**Effect of strain along [001] under uniaxial stress on the volume per atom of Ti2NiIrSi2 (P2_1/m)**

This section determines the strain along [001] under uniaxial stress at which Ti2NiIrSi2 (P2_1/m) has a volume per atom of 13.907 Å³, within 0.007 Å³, using PBE in the unnamed plane-wave code. For this search, the permitted settings are -1.5, -0.75, 0, +0.75 and +1.5 % and no others.

The first run, at 0 %, gives 13.972 Å³.

It is known that stretching a crystal usually gives it more volume. As the current value is too high, the next setting is −0.75 %, and it gives 13.937 Å³.

A straight line through the last two runs reaches the target at about −1.39 %. The nearest available setting is −1.5 %, which gives 13.903 Å³.

Since the result falls within the tolerance of the target, the search ends.